The aim was to find which of 14 crystals that contain silver had a density of 16.1 g/cm³, within 0.4 g/cm³. The density was calculated for one candidate at a time with PET-OMAD-S in UPET 0.3.1. Each candidate's mean atomic mass, known beforehand, is given in the table below.

\begin{tabular}{lr}
\hline
candidate & mean atomic mass (u) \\
\hline
LiCdAg2 (Heusler) & 83.77 \\
Ga6AgIr (P-6m2) & 89.80 \\
BeAg2SiS4 (P1) & 47.63 \\
Cd2AgCCl (Imma) & 76.03 \\
ScAgO3 (P6\_3cm) & 40.16 \\
RbAgO (I4/mmm) & 69.78 \\
AgIrRu2 (Pmm2) & 125.56 \\
Zn3Ag5 (Amm2) & 91.94 \\
AgMo (Pmma) & 101.91 \\
CaAgTeF (P4/nmm) & 73.64 \\
Mg4AgPd3Sb4 (P-43m) & 84.28 \\
AgPt (P4/mmm) & 151.48 \\
CsKScAgCl6 (F-43m) & 53.75 \\
CdAg2GeSe4 (I-42m) & 89.58 \\
\hline
\end{tabular}

The candidates were ordered using earlier results for crystals that contain silver: in those, a higher mean atomic mass mostly meant a higher density.

First, ScAgO3 was calculated: 5.5 g/cm³.

This was too low, so a crystal with a higher mean atomic mass came next: AgIrRu2, whose mean atomic mass was 125.56 u. It gave 14.6 g/cm³.

Drawing a straight line through the last two results gave a mean atomic mass of about 139.64 u. AgPt, at 151.48 u, was closest among those left and gave 16.1 g/cm³.

This crystal met the target within the tolerance, so the search ended here.